Finding the biaxial strain in the (0001) plane that gives Y3C2Br (P-3m1) a target mean nearest-neighbour distance

The mean nearest-neighbour distance of Y3C2Br (P-3m1) depends on the biaxial strain in the (0001) plane, and PBEsol runs in GPAW are used to find where it reaches 2.547 Å, within 0.002 Å. Only the settings -1.5, -0.75, 0, +0.75 and +1.5 % are supported for runs.

The initial run is made at 0 % and gives 2.537 Å. The current value is too low. Since stretching a crystal usually moves its atoms apart, the next run uses +1.5 %, which gives 2.555 Å. Drawing a straight line through the last two results puts the target near +0.83 %. The next run uses +0.75 % and gives 2.546 Å. This is within the tolerance of the target, and the search ends after three runs.